The question here is at which strain along [1-100] under uniaxial stress the mean nearest-neighbour distance of SiGe (wurtzite) reaches 2.3800 Å, within 0.0010 Å, and calculations with Tersoff in LAMMPS 22 Jul 2025 are used to answer it. The search is confined to the settings -2, -1, 0, +1 and +2 %, since these are the only ones at which a run can be made.

Starting at −1 %, one obtains 2.3894 Å. It is known that stretching a crystal usually moves its atoms apart. With the current value too high, this fixes the side on which the search must continue, and the run with −2 % returned 2.3799 Å. The result falls within the tolerance of the target, and the search is complete after two runs. If one interpolates between the runs, the value of exactly 2.3800 Å corresponds to about −1.99 %.